I searched 11 crystals of space group P3m1 for an elastic constant C11 of 308.0 GPa, allowing 9.0 GPa either way, calculating one candidate at a time with PET-MAD-S 1.6 in UPET 0.3.1.

The table below lists the mean nearest-neighbour distance of each candidate, taken from earlier calculations.

| candidate | mean nearest-neighbour distance (Å) |
|---|---|
| Zn2TeSe | 2.5068 |
| ZrCdN2 | 2.1853 |
| Ti2AlAg | 2.8051 |
| Mg4TeS3 | 2.4873 |
| K2Sn2CS | 2.6684 |
| AlGa4BiN6 | 1.9652 |
| Si5Ge6Sn | 2.4239 |
| La2Au2GePb | 2.8986 |
| CdPbTeS | 2.7752 |
| Ga2InAs3 | 2.4815 |
| In3Sb2P | 2.6896 |

Earlier results show that, among crystals of space group P3m1, a larger mean nearest-neighbour distance mostly goes with a lower elastic constant C11. This guided which candidate I tried next.

For the first candidate, Ga2InAs3, I obtained 107.8 GPa. The result was below the target, so the next run was AlGa4BiN6, with its smaller mean nearest-neighbour distance of 1.9652 Å. It gave 311.1 GPa. That matches the target of 308.0 GPa within the tolerance, which makes this crystal the one sought. The search took two runs.